We want to find the biaxial strain in its plane at which TiPbI3Cl3 (single layer) has a minimum direct gap of 1.295 eV, within 0.008 eV. To find it, we use calculations with PW91, carried out in GPAW. Before these calculations, the structures had been relaxed with another method, PBEsol. Calculations are available only at the following settings: -1.6, -0.8, 0, +0.8 and +1.6 %.

The first run, at -0.8 %, gives 1.260 eV. This lies below the target. To learn which way the value moves, we add a run at +0.8 %, and it gives 1.338 eV. A straight line through the last two runs reaches the target at about -0.08 %. The nearest available setting is 0 %, which gives 1.298 eV. The search therefore ends after three runs, since the result is within the tolerance.